At which pressure does the lattice parameter a of GaIn3Te4 (I422) equal 8.309 Å, within 0.010 Å? The question is answered by PBE calculations in GPAW. Runs are restricted to the settings 0, 0.5, 1 and 1.5 GPa.

At 0 GPa, the first run yields 8.452 Å. At this stage the result was too high. It is known that pressure usually shortens the lattice parameters. Accordingly, the search moved to 0.5 GPa, where the calculated value was 8.374 Å. Drawing a straight line through the two latest results gives about 0.92 GPa for the target. The run is made at 1 GPa, the nearest available setting, and yields 8.304 Å. As this is within the tolerance of the target value, no further runs were made. The search required three runs.